Goal: find the thickness of a film with (10-10) faces at which the band gap of Zn2SeS (P6_3mc) reaches 1.596 eV, within 0.010 eV. Calculated with PBEsol in VASP. The available settings are 6.7, 10.1, 13.4 and 16.8 Å. Nothing in between can be run.

Run 1, at 13.4 Å, gives 1.532 eV. Too low. One run does not show which way to go. Second run at 16.8 Å: 1.499 eV. Wrong direction. Next: 6.7 Å, on the other side. It gives 1.744 eV. The target sits between 6.7 Å and 13.4 Å. So 10.1 Å next. Value: 1.597 eV. Close enough to 1.596 eV. Search done after four runs.